Among 14 crystals of space group P-4m2, we look for a longitudinal speed of sound of 6.2 km/s, within 0.1 km/s, by computing one candidate at a time with PBEsol in VASP.

All candidates come with a known mean atomic mass, given in the following table.

```
candidate    mean atomic mass (u)
Y2AlInN4                       47
In2BiAs                       128
In2BiP                        117
Cd2SeS                         84
AlIn3As4                       84
Cd3HgTe4                      131
Sr2CdSe2F2                     69
GaIn2As2P                      80
In3AuSb2Te2                   130
AlInP2                         51
GaInN2                         53
AlIn5P6                        66
In2BiSb                       140
ScAl2Ga3N6                     33
```

The choice of candidates follows a trend seen in earlier results for crystals of space group P-4m2. In these, a higher mean atomic mass usually comes with a lower longitudinal speed of sound.

Cd2SeS comes first, with a calculated longitudinal speed of sound of 3.9 km/s.

To bring the value up, we move to ScAl2Ga3N6, which has a lower mean atomic mass (33 u). Its result is 7.8 km/s.

A linear estimate from the last two results places the target near a mean atomic mass of 54 u. The nearest remaining candidate, GaInN2 with 53 u, yields 6.2 km/s.

This crystal fulfils the criterion, which concludes the search.